This report tracks a search for the strain along [1-100] under uniaxial stress that brings the density of Si5Ge2SnC4 (P3m1) to 4.204 g/cm³ within 0.005 g/cm³, using GFN1-xTB in tblite 0.8.0. Only the settings -2.4, -1.2, 0, +1.2 and +2.4 % are available for runs.

The first run, at 0 %, gives 4.178 g/cm³. It is known that stretching a crystal usually lowers its density. With the value too low, the next setting is -2.4 %, and it gives 4.233 g/cm³. A straight line through the last two results meets the target at about -1.1 %, so we run at the nearest available setting, -1.2 %, and get 4.205 g/cm³. The target, 4.204 g/cm³, is met within tolerance. Search complete.